The target was a density of 8.568 g/cm³, within 0.300 g/cm³, and the candidates were 11 crystals that contain gold. I calculated them one at a time with PET-OMAD-S in UPET. Here is the mean atomic mass for each candidate, which was known beforehand.

| candidate | structure | mean atomic mass (u) |
|---|---|---|
| CuAu5Sn6 | P-3m1 | 146.72 |
| LuAuSn | half-Heusler | 163.55 |
| Cu3Au3Sn2 | Amm2 | 127.37 |
| ZrAlAu | half-Heusler | 105.06 |
| GaAuAsP | R3m | 93.15 |
| BaAuP | P6_3/mmc | 121.76 |
| AgAu4 | C2/m | 179.15 |
| YAu2Si2 | I4/mmm | 107.80 |
| Li2InAu | F-43m | 81.42 |
| TlAu3IN | P3m1 | 156.03 |
| InAu3 | Cu3Au type | 176.43 |

Among crystals that contain gold, earlier results showed mean atomic mass and density mostly rising together: a higher mean atomic mass usually meant a higher density. This guided the choice.

1. My first pick was InAu3, with a result of 16.329 g/cm³.
2. That was too high, so I took a crystal with a lower mean atomic mass next: GaAuAsP, with a mean atomic mass of 93.15 u. It gave 7.182 g/cm³.
3. A straight line through the last two results put the target at a mean atomic mass of about 105.77 u. Of the crystals left, ZrAlAu came nearest (105.06 u), and it gave 8.558 g/cm³.

That matched the target of 8.568 g/cm³ within the tolerance, which made this crystal the answer.